# Adjusting the biaxial strain in the (001) plane to give MnSbSe2I (C2/m) a chosen density

The question here is at which biaxial strain in the (001) plane the density of MnSbSe2I (C2/m) reaches 5.330 g/cm³, within 0.020 g/cm³. Calculations with MACE-MPA-0 in MACE 0.3.16 answer it. Keep in mind that we can only run the calculations at 0, +1.5, +3 and +4.5 %, so the answer has to be one of those settings.

The first run, at 0 %, gives 5.442 g/cm³. The current result is too high, and stretching a crystal usually lowers its density. Putting those two together, the next setting to try was +3 %. It gave 5.230 g/cm³.

A straight line through the last two runs reaches the target at about +1.6 %. The nearest setting available is +1.5 %, which gives 5.338 g/cm³. The run at +1.5 % gives 5.338 g/cm³, which is within the tolerance. That makes three runs altogether.